Ionisation energy across films with (10-10) faces: locating a match

Task: among 9 films with (10-10) faces, find one with an ionisation energy of 5.55 eV, within 0.06 eV. The ionisation energy is calculated one candidate at a time with PBE in CP2K 2026.2. These calculations used structures already relaxed with PBEsol.

Earlier calculations give the band gap of each candidate:

```
candidate      crystal structure              film  band gap (eV)
SiC(10-10)              wurtzite  16.0 Å, H-capped           2.61
ZnS(10-10)              wurtzite            16.4 Å           2.30
MgZnO2(10-10)               R-3m             3.5 Å           1.46
PtTe2(10-10)           CdI2 type             3.5 Å           0.43
AlInO3(10-10)           P6_3/mmc            11.3 Å           1.35
BP(10-10)               wurtzite             8.3 Å           0.71
AlN(10-10)              wurtzite             8.1 Å           2.68
ScAlN2(10-10)               R-3m             4.4 Å           0.15
CuScO2(10-10)               R-3m             5.5 Å           0.80
```

Earlier results for films with (10-10) faces show that a larger band gap mostly goes with a higher ionisation energy. This guides the choice. A first run on PtTe2(10-10) returns an ionisation energy of 4.33 eV. Too low. A crystal with a larger band gap comes next: ZnS(10-10), at 2.30 eV. It gives 5.97 eV. The last result is above the target, so the search moves to a smaller band gap. MgZnO2(10-10), with 1.46 eV, gives 5.54 eV. Done in three runs: this crystal is the one that was looked for.